# Search for a target density among crystals that contain silicon

Using SevenNet-l3i5 in SevenNet, I went through 13 crystals that contain silicon one at a time to find one with a density of 12.4 g/cm³, allowing 0.3 g/cm³.

The mean atomic mass of each candidate was already known and is listed below.

| candidate | mean atomic mass (u) |
|---|---|
| Ir2Si3 (P-3m1) | 93.7 |
| Hf5SiN8 (R-3m) | 73.8 |
| Si5Pb3 (C222) | 95.3 |
| Ni3PdPt2Si6 (P4mm) | 70.1 |
| NiIrSi (half-Heusler) | 93.0 |
| MgSiP2 (I-42d) | 28.6 |
| ZrTiSi4 (F222) | 41.9 |
| Si3Ge7 (R3m) | 59.3 |
| GaFe2Ag4Si (R-3m) | 80.1 |
| Ti4W3MoSi8 (Pm) | 66.5 |
| Pt4Si3Ge (Pm) | 117.2 |
| Si3N4 (I-43d) | 20.0 |
| HfCoIrSi2 (Cmme) | 97.2 |

I relied on a trend seen in earlier results for crystals that contain silicon: a higher mean atomic mass mostly came with a higher density. The search began with Hf5SiN8, for which I got 9.8 g/cm³. The result fell short, so the next pick was HfCoIrSi2, which has a higher mean atomic mass (97.2 u). That gave 11.2 g/cm³. The result was below the target, so the next candidate needed a higher mean atomic mass. I chose Pt4Si3Ge (117.2 u), which gave 12.3 g/cm³. That was within the tolerance of the target, so this crystal was the one I was looking for.